## Finding the strain along [110] under uniaxial stress that gives LiHO (P4/nmm) a chosen minimum optical phonon frequency

For LiHO (P4/nmm), we search for the strain along [110] under uniaxial stress that brings the minimum optical phonon frequency to 250 cm⁻¹, accepting any result within 4 cm⁻¹. All runs use PBEsol+D3(BJ)-ATM in the unnamed plane-wave code. Runs are available at -2.4, -1.6, -0.8 and 0 % and at no other settings.

We begin at 0 % and obtain 283 cm⁻¹. With the first run at a limit of the range and its value too high, the remaining choices all lie on one side. The run at -0.8 % yields 280 cm⁻¹.

The last step did not go far enough, although its direction was right. A run further along, at -2.4 %, yields 242 cm⁻¹. We next run at -1.6 %, which lies between -2.4 % and -0.8 %, since the target falls between their results. The outcome is 262 cm⁻¹. Since -2.4 % and -1.6 % are neighbours among the available settings and the target of 250 cm⁻¹ lies between their results, there is nothing further to try. Neither result is within the tolerance. The nearer one belongs to -2.4 %, at 242 cm⁻¹. Interpolating linearly between them, the target would be met at roughly -2.08 %.

The following table gathers the runs described above, kept in the order in which they were done.

```
strain (%)  min. optical phonon at Γ (cm⁻¹)
0                                       283
-0.8                                    280
-2.4                                    242
-1.6                                    262
```